The question is which of 10 crystals that contain silicon has a longitudinal speed of sound of 6.6 km/s, within 0.1 km/s. We calculate the longitudinal speed of sound with SevenNet-l3i5 in SevenNet, one candidate at a time. Below are the values of mean nearest-neighbour distance for all candidates, as obtained in earlier calculations.

```
candidate            mean nearest-neighbour distance (Å)
Si6SnC (P-42m)                                      2.14
ZrTa3Si8 (Amm2)                                     2.55
ScGaSiGeO7 (P1)                                     1.76
HfSi2SnO8 (P-1)                                     1.83
Ti2Ni2SiGe (Pmn2_1)                                 2.42
NbSi7C8 (R3m)                                       1.91
WSiGe (I4mm)                                        2.66
Zr3SiC4 (P-43m)                                     2.07
Nb3Co3Si2Ge (P-6)                                   2.45
W4Si7Ge (Imm2)                                      2.62
```

A useful guide comes from earlier results for crystals that contain silicon: where the mean nearest-neighbour distance is larger, the longitudinal speed of sound is mostly lower. Our first calculation was for ZrTa3Si8. Its longitudinal speed of sound is 5.7 km/s. The result is below the target, which points to a crystal with a smaller mean nearest-neighbour distance. Next is Ti2Ni2SiGe (2.42 Å), giving 6.2 km/s. That is too low, so the next candidate should have a smaller mean nearest-neighbour distance. We chose Si6SnC, whose mean nearest-neighbour distance is 2.14 Å, and it gives 6.6 km/s. This crystal is the one we were looking for, so the search stops here.